**Finding the biaxial strain in the (0001) plane that gives Hf3Ti2N5 (R-3m) a target mean nearest-neighbour distance**

Here the goal is a mean nearest-neighbour distance of 2.1643 Å for Hf3Ti2N5 (R-3m), to within 0.0010 Å, by adjusting the biaxial strain in the (0001) plane. I did the calculations with PBEsol in VASP 6.6.1. The only settings I can do runs at are -2.25, -1.5, -0.75 and 0 %.

At 0 % the first calculation gives 2.1839 Å.

The result so far is too high, and stretching a crystal usually moves its atoms apart. That points to -0.75 %, and the run there gave 2.1774 Å.

From a linear estimate on the last two runs, the target should be at about -2.26 %. I went with -2.25 %, the nearest option, and it gives 2.1649 Å.

Since this is within the tolerance, I ended the search here.

The table below lists all of these runs in the order I ran them.

```
strain (%)  mean nearest-neighbour distance (Å)
0                                        2.1839
-0.75                                    2.1774
-2.25                                    2.1649
```